### Adjusting the strain along [0001] under uniaxial stress to set the density of GaInAsP (P3m1)

For GaInAsP (P3m1), the question is which strain along [0001] under uniaxial stress brings the density to 5.024 g/cm³, within 0.004 g/cm³. Runs with PET-MAD-S 1.6 in UPET 0.3.1 settle it. We are restricted to the settings -3, -2, -1 and 0 %, since these are the only ones for which calculations can be run.

Starting at 0 %, we find 4.965 g/cm³. It helps here to recall that stretching a crystal usually lowers its density. The value obtained so far is too low, so the next run uses -1 %, on the side this indicates, and yields 4.996 g/cm³. By a linear estimate from the two latest runs the target lies at about -1.9 %, so the next run is made at -2 %, the nearest setting available. It gives 5.026 g/cm³. That is within the tolerance, and the search stops here.